Screening films that contain sulfur for a chosen electron affinity

Which of 9 films that contain sulfur has an electron affinity of 2.1 eV, within 0.1 eV? I calculated the electron affinity with PBEsol in PySCF, one candidate at a time. All calculations start from structures that I relaxed earlier with r2SCAN. I start from the band gaps obtained in earlier calculations, which the table below gives for each candidate.

| candidate | crystal structure | film | band gap (eV) |
|---|---|---|---|
| Cd3Se2S(010) | Cmc2_1 | 11.0 Å | 1.23 |
| KInS2(11-20) | R-3m | 3.9 Å | 2.61 |
| SnPb4Se3S2(11-20) | R-3m | 8.5 Å | 0.88 |
| Li2S(110) | antifluorite | 10.1 Å | 3.54 |
| PtS(101) | P4_2/mmc | 9.0 Å | 0.19 |
| Cd2SeS(10-10) | P6_3mc | 11.0 Å | 0.89 |
| Zr2HfS6(0001) | P-3m1 | 8.7 Å | 0.68 |
| ZnPbS2(11-20) | R3m | 5.8 Å | 1.71 |
| PbSnS2(010) | Amm2 | 4.1 Å | 1.28 |

For films that contain sulfur, earlier results indicate that a larger band gap mostly goes with a smaller value of electron affinity, and I chose the candidates with this in mind.

The first candidate is SnPb4Se3S2(11-20), and its electron affinity comes out as 3.5 eV. That is too high, so I turned next to a crystal with a larger band gap: KInS2(11-20), whose band gap is 2.61 eV. It gives 2.6 eV. Since the result is too high, the next candidate has a larger band gap. I chose Li2S(110) (3.54 eV), which gives 2.1 eV. This crystal meets the target of 2.1 eV, and I ended the search here.